### Finding the biaxial strain in the (0001) plane that gives Nb3Al2Mo3 (R32) a wanted in-plane stress

The task: find the biaxial strain in the (0001) plane at which Nb3Al2Mo3 (R32) has an in-plane stress of −2.8 GPa, to within 0.5 GPa. Each run is a PET-OMat-S calculation in UPET. The choice is limited to -2, -1, +1 and +2 %, the only settings at which runs can be made.

A first run at +1 % gives 2.3 GPa. Because more stretching needs more tensile stress, a value that is too high points to −2 %. That run gives −5.6 GPa. A linear estimate from the last two runs points to about −0.9 %, so we run at −1 %, the closest setting, and get −2.6 GPa. This meets the target within the tolerance, and the search ends.